Calculations with PBEsol in Quantum ESPRESSO are used to find the biaxial strain in the (0001) plane that brings the volume per atom of AlGaIn2O6 (P-6m2) to 11.11 Å³ within 0.01 Å³. Calculations are available only at the following settings: -2.25, -1.5, -0.75 and 0 %.

At 0 %, the initial run gives 11.21 Å³.

At this stage the result is too high. It is known that stretching a crystal usually gives it more volume. The search therefore moves to -0.75 %, where the value is 11.11 Å³.

This is within the tolerance of the target, and the search ends.